Selection by mean nearest-neighbour distance among crystals that contain oxygen

Among 12 crystals that contain oxygen, the one with a mean nearest-neighbour distance of 1.9419 Å, within 0.0200 Å, is sought. Candidates are calculated one after another with PBE, using VASP 6.6.1.

For each candidate, the mean atomic mass is known in advance. The values are:

```json
[
  {"candidate": "Mg2Se3C2O3 (C2)", "mean atomic mass (u)": 35.75},
  {"candidate": "CsKSnH6O6 (R3)", "mean atomic mass (u)": 26.18},
  {"candidate": "SiO2 (P4_2/mnm)", "mean atomic mass (u)": 20.03},
  {"candidate": "BaSr3Mn4O12 (P-6m2)", "mean atomic mass (u)": 40.60},
  {"candidate": "BaCaHf2O6 (P4mm)", "mean atomic mass (u)": 63.04},
  {"candidate": "TiSnPb2O6 (I4/m)", "mean atomic mass (u)": 67.70},
  {"candidate": "MgSn7O8 (R3m)", "mean atomic mass (u)": 61.45},
  {"candidate": "Hf3SnO8 (P-43m)", "mean atomic mass (u)": 65.18},
  {"candidate": "HfZnIn2O6 (P-6m2)", "mean atomic mass (u)": 56.95},
  {"candidate": "MnFeCuO4 (Imma)", "mean atomic mass (u)": 34.05},
  {"candidate": "ZrTiGe2O8 (P-42m)", "mean atomic mass (u)": 34.36},
  {"candidate": "Zr2TiO6 (I4/mmm)", "mean atomic mass (u)": 36.26}
]
```

Previous results for crystals that contain oxygen show mean atomic mass and mean nearest-neighbour distance rising together in most cases, those with a higher mean atomic mass having a larger mean nearest-neighbour distance. This was used to direct the search.

The search begins with BaCaHf2O6, which gives 2.1766 Å. Since the result is too high, BaSr3Mn4O12 is chosen next for its lower mean atomic mass of 40.60 u. Its calculated value is 2.0860 Å. The result lies above the target, so MnFeCuO4, whose mean atomic mass is lower at 34.05 u, is calculated next. It yields 1.9444 Å. As the result lies within the tolerance, the search ended with this crystal.